**The work function of films that contain sulfur and a search for a set value**

There are 11 films that contain sulfur to choose from. We want one with a work function of 3.64 eV, give or take 0.09 eV. We calculate one candidate at a time with PBEsol in VASP.

The following table gives the mean nearest-neighbour distance of every candidate, taken from earlier calculations.

```
candidate      crystal structure                     film  mean nearest-neighbour distance (Å)
PdSeS(001)                P2_1/c                   11.6 Å                                 2.27
IrCS4(010)                P2_1/c                    5.7 Å                                 1.86
TaSnS2(11-20)           P6_3/mmc                    4.9 Å                                 2.49
LuS(001)               rock salt                   21.2 Å                                 2.61
EuS(110)               rock salt                   12.1 Å                                 2.81
NaCrS2(11-20)               R-3m                    3.5 Å                                 2.39
Ti2S2O(11-20)              P-6m2                    8.4 Å                                 2.16
KCu3S2(100)                 C2/m                    6.6 Å                                 2.34
TiS(11-20)                     –   11 Å, S at the surface                                 2.42
Sc2InS3(110)                   –  11 Å, In at the surface                                 2.58
HgS(10-10)                P6_3mc                   10.8 Å                                 2.44
```

The choice was guided by earlier results for films that contain sulfur. In that group, those with a larger mean nearest-neighbour distance mostly have a smaller work function. The first candidate is TaSnS2(11-20). Its work function comes out as 4.47 eV. That value is too high. We move to a larger mean nearest-neighbour distance and take LuS(001), whose mean nearest-neighbour distance is 2.61 Å. The result is 2.46 eV. The last two results give a linear estimate of about 2.54 Å for the mean nearest-neighbour distance. Among those left, Sc2InS3(110) is nearest, at 2.58 Å. It gives 3.69 eV. This is within the tolerance. So this crystal is the one, found after three runs.